For ZrSnSe2S2 (single layer), we search for the strain along a shortest lattice vector under uniaxial stress that gives a mean nearest-neighbour distance of 2.6051 Å, within 0.0020 Å, using PBE as implemented in GPAW 26.7.0. We compute this quantity only at -2, -1, 0, +1 and +2 %.

We start at 0 % and obtain 2.6007 Å. The value so far is too low. Since stretching a crystal usually moves its atoms apart, the next run uses +2 %, which gives 2.6134 Å. Drawing a straight line through the two latest results places the target at about +0.7 %. At the nearest setting, +1 %, we find 2.6093 Å. The search ends without a match. Setting +1 % gives the closest result, 2.6093 Å, while the target of 2.6051 Å falls between the values for 0 % and +1 %. Interpolating linearly, we estimate that the target corresponds to about +0.5 %.